The task is to find, among 15 crystals of three elements, one with a maximum atomic spin moment of 2.917 μB within 0.100 μB. The maximum atomic spin moment is calculated with PBE in VASP, candidate by candidate.

For each candidate, the density of states near the Fermi level from earlier calculations is listed below.

| candidate | structure | DOS within 0.2 eV of the Fermi level (states/eV per atom) |
|---|---|---|
| TiAlCo4 | F-43m | 1.30 |
| MnNiH4 | Cmmm | 0.22 |
| CdCo2Hg | Heusler | 1.89 |
| MnInCu2 | Heusler | 0.36 |
| Mn3InC | Pm-3m | 1.05 |
| NaGdGa6 | P4/mmm | 0.51 |
| Mg2MnIn | Heusler | 0.64 |
| Co4CuRu | C2/m | 1.28 |
| Mn2HgSi | P4/mmm | 0.68 |
| FeHgPt2 | P4/mmm | 0.64 |
| Fe3CoN | R3m | 1.14 |
| MnGaPt2 | Heusler | 0.51 |
| Ni2PBr | R3m | 1.06 |
| MnAl2Fe | P4/mmm | 0.92 |
| MnRu2Si | Heusler | 0.59 |

The choice is guided by earlier results for crystals of three elements: there, a higher density of states near the Fermi level mostly means a smaller maximum atomic spin moment.

We start with MnNiH4. Its maximum atomic spin moment comes out as 3.185 μB.

The result is above the target, so the next candidate has a higher density of states near the Fermi level. MnInCu2, at 0.36 states/eV per atom, gives 3.656 μB.

MnInCu2 goes against the expected trend and lands further from the target, so more than density of states near the Fermi level matters here. The search continues. Since the value is too high, we pick MnRu2Si, whose density of states near the Fermi level is higher at 0.59 states/eV per atom. The result is 2.891 μB.

At 2.891 μB, MnRu2Si meets the target after three runs.